Search among crystals of space group I-4m2 for a target minimum direct gap

Which of 9 crystals of space group I-4m2 has a minimum direct gap of 0.6 eV, within 0.1 eV? Candidates are run in turn with PBEsol in FLEUR. The crystal structures were relaxed with PBE beforehand.

Values of mean atomic mass, available for all candidates, are given in the following table.

```
candidate,mean atomic mass (u)
Sc2GeSe4,68
ScTaO4,48
ZnCd2Te3,112
Al5Sb3As2,65
Li2TiPbO4,42
Zn4PbS5,63
AlIn2N3,50
TaAlO4,45
MgCd2Se3,81
```

In earlier results for crystals of space group I-4m2, mean atomic masses and minimum direct gaps mostly moved in opposite directions: a higher mean atomic mass, a smaller minimum direct gap. This trend guides the selection here.

1. Starting with MgCd2Se3, the calculated minimum direct gap is 1.0 eV.
2. Above target. The next candidate, ZnCd2Te3, has a higher mean atomic mass of 112 u and returns 0.6 eV.

The value agrees with 0.6 eV within tolerance, which identifies this crystal as the one being searched for.